This search determines the share of N replaced by P that gives Y3InN4 (Pm-3m) a volume per atom of 16.221 Å³ within 0.400 Å³. Each run is a PBEsol calculation in GPAW 26.7.0. No runs can be made at settings other than 0, 25, 50, 75 and 100 %.

At 0 %, the first calculation gives 13.908 Å³. Starting from an extreme setting gave a value that is too low. That leaves settings on one side only, and the next run, with 50 %, gives 18.172 Å³.

The linear estimate from the last two runs is about 27 %. The closest setting that can be run is 25 %, and it gives 16.081 Å³. The result lies close enough to the target of 16.221 Å³, so no further run is needed.